Search for the strain along [100] under uniaxial stress that gives La2TiO5 (Pnma) the wanted volume per atom

Here the question is at what strain along [100] under uniaxial stress the volume per atom of La2TiO5 (Pnma) comes to 15.59 Å³ within 0.01 Å³, and it is answered by r2SCAN calculations run in VASP. At 0, +0.8, +1.6 and +2.4 %, and at no other setting, runs could be performed.

The search begins at 0 %, where the result is 15.47 Å³. So far the result is too low, and stretching a crystal usually gives it more volume. The search therefore moves to +1.6 %, where the value is 15.55 Å³. From a straight line through the two most recent results, the target should be met at roughly +2.40 %. At +2.4 %, the nearest available setting, the result is 15.59 Å³. Since this is within the tolerance, no further runs are needed, and the search is complete after three runs.